Consider ZrTiO4 (R-3m). Calculations with PET-OMAD-S in UPET are used to find the pressure at which its density equals 5.774 g/cm³, to within 0.006 g/cm³. We are restricted to the settings 0, 1.5, 3 and 6 GPa, and no other runs can be performed.

Our first run is made at 0 GPa, and it gives 5.645 g/cm³.
So far the value is too low. Since pressure raises the density, the next setting should lie on the side that corrects this, and we therefore try 1.5 GPa, which gives 5.678 g/cm³.
Drawing a straight line through the last two results, we expect the target near 5.9 GPa. We therefore run at 6 GPa, the closest setting available, and obtain 5.773 g/cm³.
Since this is close enough to the target of 5.774 g/cm³, no further runs are needed.